A hunt through crystals of three elements for a target elastic constant C11

Out of 10 crystals of three elements, which one comes to an elastic constant C11 of 101 GPa, within 20 GPa? We check the candidates one after another with PBEsol in SIESTA 5.4.2. From previous calculations, the candidates have these values of volume per atom:

```
candidate,volume per atom (Å³)
In2SbP (P3m1),30.339
ScZn2Ni (Heusler),13.847
SnSiO4 (F-43m),22.996
HfNbN2 (P-6m2),10.920
NaAg3I4 (P-43m),36.374
NaNbS2 (P6_3/mmc),17.606
NaNbSe2 (P6_3/mmc),20.260
HfMoN2 (P-6m2),10.789
MgGeBi2 (I-42d),34.685
LiGa2Ag (Heusler),15.905
```

Earlier results for crystals of three elements offer a useful guide: those with a larger volume per atom mostly have a lower elastic constant C11. The first candidate is HfNbN2, with an elastic constant C11 of 561 GPa. The value lies above the target. A crystal with a larger volume per atom should help, so MgGeBi2 (34.685 Å³) is next, giving 48 GPa. A straight line through the last two results puts the target at a volume per atom of about 32.230 Å³. Of the crystals left, In2SbP comes closest, at 30.339 Å³, and it gives 83 GPa. So this is the crystal we set out to find, and it took three runs to get there.